I search for the strain along [1-100] under uniaxial stress at which the mean nearest-neighbour distance of TiSiC2 (P3m1) comes to 1.9378 Å, accepting a deviation of 0.0006 Å. Each run is a MACE-MPA-0 calculation in MACE. Runs are only possible at -2.4, -1.6, -0.8 and 0 %.

A first run at 0 % yields 1.9493 Å.

So far the value is too high. From physics, stretching a crystal usually moves its atoms apart. I therefore continue with -0.8 %, and the result is 1.9450 Å.

From the last two points, a straight line gives roughly -2.14 %. The closest setting I can use is -2.4 %, and it gives 1.9381 Å.

With this I have met the target of 1.9378 Å after three runs.

The following table gathers the runs in sequence, from the first to the last.

```
strain (%)  mean nearest-neighbour distance (Å)
0                                        1.9493
-0.8                                     1.9450
-2.4                                     1.9381
```